MACE-MPA-0 calculations in MACE are run one candidate at a time to find which of 10 crystals that contain cadmium has a transverse speed of sound of 3.5 km/s, within 0.1 km/s. Each candidate's mean atomic mass is known beforehand and shown in the table below.

```
candidate     structure  mean atomic mass (u)
Mg3CdO4           Pm-3m                  31.2
Mg2Zn2CdCuO6         Cm                  37.6
Cd2MoC2            Imm2                  69.0
MgIn4CdO8         F-43m                  51.7
ScCdSbS             R3m                  77.8
HfCdFe2Re2           Pm                 129.2
Mg3Cd3Se5S         P31m                  69.8
CdSi2SnO7            C2                  36.3
MgZn3Cd4O8           P1                  49.9
MgCdO2             P3m1                  42.2
```

The choice is guided by earlier results for crystals that contain cadmium: those with a higher mean atomic mass mostly have a lower transverse speed of sound.

For the first candidate, MgCdO2, the result is 2.5 km/s. Mg3CdO4 follows, as its mean atomic mass of 31.2 u is lower and the last result was too low. The result is 4.1 km/s. Using a straight line through the last two results, the target mean atomic mass is about 35.3 u. Among the remaining candidates CdSi2SnO7 is closest, at 36.3 u, and yields 3.5 km/s. With the target of 3.5 km/s met within the tolerance, this crystal is the one that was looked for.